Which of 11 crystals that contain oxygen has a density of 5.1 g/cm³, within a tolerance of 0.1 g/cm³? To answer this, the density of individual candidates is calculated in turn with PBEsol in VASP. The mean atomic mass of each candidate is already known and is listed in the following table.

| candidate | structure | mean atomic mass (u) |
|---|---|---|
| NaScO2 | I4_1/amd | 24.99 |
| SrO | rock salt | 51.81 |
| La4Te2S3O | C222 | 92.30 |
| InCu3O2 | Pmma | 56.24 |
| SiTe2O6 | P2_1/c | 42.14 |
| Li3BiO4 | I-43m | 36.72 |
| ZrHfRuPb3O9 | P3m1 | 75.76 |
| CaMnO3 | R-3 | 28.60 |
| Cu7AuO4 | P2/m | 58.82 |
| Zr2TaRuO8 | Imm2 | 49.37 |
| MgSn2O3 | P2_1/m | 51.62 |

As earlier results for crystals that contain oxygen show, those with a higher mean atomic mass mostly have a higher density as well, and this relationship informs the order in which candidates are examined.

1. As the first candidate, CaMnO3 is calculated, yielding a density of 4.2 g/cm³.
2. The result is below the target, which points to a crystal with a higher mean atomic mass. For SiTe2O6, with a mean atomic mass of 42.14 u, the value obtained is 5.2 g/cm³.

With this result, the crystal sought has been found, the target of 5.1 g/cm³ having been met after two runs.